A survey of crystals that contain cadmium for a prescribed minimum direct gap

The search covers 12 crystals that contain cadmium, of which one with a minimum direct gap of 1.276 eV, to within 0.080 eV, is required. Each candidate is calculated individually with LDA in FLEUR. The structures used here are those obtained from a previous relaxation with PBEsol.

Each candidate is listed below with its mean atomic mass, which does not need to be calculated.

\begin{tabular}{lr}
\hline
candidate & mean atomic mass (u) \\
\hline
Cd4Pb2SeS5 (P3m1) & 92 \\
Ga2CdS4 (spinel) & 54 \\
ZnCd2Te2S (I-4m2) & 96 \\
CdPbSe2 (P-4m2) & 119 \\
ZnGa4CdO8 (F-43m) & 42 \\
MgCdTe2 (R3m) & 98 \\
CdZnS2 (P-4m2) & 60 \\
CdZnS2 (R3m) & 60 \\
BaCdF4 (R-3m) & 54 \\
Cd2PbSeS2 (P3m1) & 96 \\
Mg5CdO6 (C2/m) & 27 \\
Cd2GeSnO6 (R3) & 51 \\
\hline
\end{tabular}

Previous results for crystals that contain cadmium indicate that the minimum direct gap is mostly smaller where the mean atomic mass is higher. This relation informs the selection.

The first candidate is CdPbSe2, for which the minimum direct gap comes out as 0.971 eV.

This result is too low, so a crystal with a lower mean atomic mass is taken next: ZnCd2Te2S, with a mean atomic mass of 96 u. It gives 0.455 eV.

The outcome for ZnCd2Te2S runs against the guiding tendency and takes the value further from the target. The mean atomic mass is therefore an imperfect guide, and the search goes on. Being too low, this value points to a crystal with a lower mean atomic mass. CdZnS2 (P-4m2), with 60 u, is calculated next and gives 1.241 eV.

The result matches the target of 1.276 eV, so this crystal is the one sought.